Picking a crystal from crystals of three elements by its minimum direct gap

Among 12 crystals of three elements, the search looks for one whose minimum direct gap comes to 5.2 eV, give or take 0.2 eV, calculating candidates one by one with HSE06 in PySCF 2.15.1. Before these calculations, the crystal structures had been relaxed with a different method, PBEsol.

The mean atomic mass of all candidates is already available and is shown below.

| candidate | structure | mean atomic mass (u) |
|---|---|---|
| Cd4TeS3 | P-43m | 84.18 |
| PbTiO3 | R3m | 60.61 |
| BaPbS2 | R-3m | 102.16 |
| BAsO4 | I-4 | 24.95 |
| HgCdTe2 | P-4m2 | 142.05 |
| Ga3InAs4 | P-4m2 | 77.96 |
| Rb2IBr | P4/mmm | 94.44 |
| Ga2AsP | P3m1 | 61.34 |
| Zn2TeSe | P-4m2 | 84.33 |
| SnPbO3 | P4mm | 74.78 |
| SrZrO3 | cubic perovskite | 45.37 |
| Cs4PCl | P-6m2 | 99.68 |

Among crystals of three elements, the mean atomic mass and the minimum direct gap tend to move in opposite directions in earlier results, so a higher mean atomic mass points to a smaller minimum direct gap. This helps decide where to look. First in line is BAsO4, with a calculated minimum direct gap of 6.7 eV. The value lies above the target. A higher mean atomic mass is needed, and SrZrO3, with 45.37 u, gives 5.2 eV. This is within the tolerance of the target value, so this crystal is the answer.